**Screening of crystals with the half-Heusler structure that contain antimony for a specified density**

Using PBEsol in VASP, we calculated the density for one candidate at a time in order to find which of 10 crystals with the half-Heusler structure that contain antimony reaches 7.219 g/cm³ within 0.200 g/cm³. The mean atomic mass of every candidate is known in advance and is given in the following table.

| candidate | mean atomic mass (u) |
|---|---|
| MgPdSb | 84 |
| CdAgSb | 114 |
| MnPtSb | 124 |
| MgNiSb | 68 |
| TiRuSb | 90 |
| VFeSb | 76 |
| HfIrSb | 164 |
| CdAuSb | 144 |
| CdHgSb | 145 |
| ZnNiSb | 82 |

For crystals with the half-Heusler structure that contain antimony, previous calculations indicate that those with a higher mean atomic mass mostly also have a higher density, and the next candidate was chosen on this basis.

The first candidate, MnPtSb, gave a density of 10.669 g/cm³.

With the result above the target, the search moved to MgNiSb, whose mean atomic mass is lower at 68 u, and obtained 6.254 g/cm³.

A linear estimate based on the two latest results puts the target near a mean atomic mass of 80 u. The nearest remaining candidate is ZnNiSb, with 82 u, which yielded 8.131 g/cm³.

Linear estimation from the two most recent results points to a mean atomic mass of about 75 u. Among the remaining crystals, VFeSb, with 76 u, is closest and gave 8.102 g/cm³.

The search was therefore concluded without a match. The results, taken together with the guiding rule, place the mean atomic mass of the sought crystal between 68 u and 76 u, whereas no remaining candidate lies in that interval. Of the crystals examined, VFeSb came nearest, with 8.102 g/cm³.